**Setting the in-plane stress of TiWGe (P-62m) through control of biaxial strain in the (11-20) plane**

Calculations with PBEsol in GPAW serve to establish the biaxial strain in the (11-20) plane at which TiWGe (P-62m) attains an in-plane stress of -1.20 GPa, within 0.20 GPa. The available runs are restricted to the settings -1, -0.5, +0.5 and +1 %.

At +0.5 %, the first run yields 1.19 GPa. As the current value is too high and more stretching needs more tensile stress, the search moves to -1 %. The result there is -2.70 GPa. From the last two runs, a linear estimate puts the target at approximately -0.42 %. The next run is therefore at -0.5 %, the nearest setting available, and gives -1.29 GPa. With this result the target of -1.20 GPa is met within the tolerance, and the search ends.